We look for the crystal among 13 crystals of space group I-4m2 whose formation energy is -0.16 eV/atom, within 0.04 eV/atom, and calculate the formation energy of one candidate at a time with rSCAN in VASP.

For each candidate, earlier calculations already provide the mean nearest-neighbour distance. The following table summarises these values.

```
candidate   mean nearest-neighbour distance (Å)
GeSb2Se4                                   2.82
Y2AsPO8                                    1.73
Al5As2P3                                   2.40
GeSb2Te4                                   3.01
Cd4HgSe5                                   2.66
Al2InAs2N                                  2.25
AlIn2Sb2As                                 2.68
ZnCd4Se5                                   2.60
Si4GeSn                                    2.42
AlIn2Sb2P                                  2.64
In3Sb2As                                   2.76
MgCd4Se5                                   2.63
PbSb                                       3.21
```

Earlier results for crystals of space group I-4m2 show that those with a larger mean nearest-neighbour distance mostly have a higher formation energy, and this guides the choice of the next candidate.

A calculation for Cd4HgSe5, the first candidate, yields -0.64 eV/atom. The value lies below the target, and GeSb2Se4, with a larger mean nearest-neighbour distance of 2.82 Å, comes next. The calculation yields -0.15 eV/atom. With this result, the search has found the crystal it looks for.